Using r2SCAN in VASP, I search for the biaxial strain in the (001) plane that gives Ag3As (Pmm2) a volume per atom of 18.13 Å³, with a tolerance of 0.02 Å³. Calculations can be run at -2, -1, 0, +1 and +2 %, but not at values in between or beyond these.

The first run, at 0 %, gives 17.90 Å³.

At this point the result was too low. It is known that stretching a crystal usually gives it more volume, so the next run used +2 % and gave 18.12 Å³.

With that, the target is met and no further runs are needed.